Finding the biaxial strain in the (100) plane at which ZrTiPb2O6 (P4mm) reaches a target band gap

We sought the biaxial strain in the (100) plane at which the band gap of ZrTiPb2O6 (P4mm) reaches 2.24 eV, within 0.03 eV, using rev-vdW-DF2 calculations in CP2K 2026.2. Only the settings -3, -2, -1 and 0 % are accessible in the present set of runs.

At 0 %, the initial calculation yields 2.53 eV. -1 % was tried next, because the first run, made at the end of the range of settings, gave a value that was too high and left candidates on one side only. It gave 2.43 eV. Linear estimation from the last two results places the target near -2.9 %, so we ran -3 %, which yields 2.16 eV. At -2 %, the setting closest to the linear estimate of -2.4 %, the result is 2.31 eV. No setting reached the target of 2.24 eV. The neighbouring settings -3 % and -2 % bracket it, but neither result lies within the tolerance. The closest is -2 %, with 2.31 eV, and linear interpolation between the two results places the target at about -2.5 %.